## Selecting one of the elemental crystals by its longitudinal speed of sound

Which of 12 elemental crystals has a longitudinal speed of sound of 3.82 km/s, within 0.10 km/s? The longitudinal speed of sound is calculated for one candidate at a time with rSCAN in VASP 6.6.1.

The table below lists the mean nearest-neighbour distance of every candidate, taken from earlier calculations.

| candidate | mean nearest-neighbour distance (Å) |
|---|---|
| Au (fcc) | 2.92 |
| Ag (fcc) | 2.90 |
| Ir (fcc) | 2.72 |
| Re (fcc) | 2.75 |
| Pd (fcc) | 2.76 |
| Ru (fcc) | 2.68 |
| Rh (fcc) | 2.69 |
| C (diamond) | 1.54 |
| Ge (diamond) | 2.46 |
| Mo (bcc) | 2.73 |
| W (bcc) | 2.73 |
| Sn (diamond) | 2.85 |

In earlier results for elemental crystals, mean nearest-neighbour distance and longitudinal speed of sound have mostly moved in opposite directions, a larger mean nearest-neighbour distance going with a lower longitudinal speed of sound. This helps decide which candidate to try.

The search starts with Mo, whose longitudinal speed of sound comes out as 6.55 km/s. Too high, so Au is tried next, with a larger mean nearest-neighbour distance of 2.92 Å. Its result is 3.14 km/s. By a linear estimate from the last two results, the target lies near a mean nearest-neighbour distance of 2.88 Å. The closest remaining candidate is Ag (2.90 Å), which gives 3.76 km/s. At 3.76 km/s, Ag meets the target, and the search is complete after three runs.